Control of the formation energy of Ga3As2P (Imm2) through the share of Ga replaced by In

Using PBE in VASP, we searched for the share of Ga replaced by In at which Ga3As2P (Imm2) has a formation energy of -0.36 eV/atom, within 0.01 eV/atom. Only 0, 33.3, 66.7 and 100 % are available as settings for the runs.

A first calculation at 33.3 % yields -0.32 eV/atom. The value exceeds the target. A second run at 0 % gives -0.37 eV/atom.

The result is close enough to -0.36 eV/atom, so no further runs were needed. From interpolation between the runs, we estimate that -0.36 eV/atom is met exactly at about 6.7 %.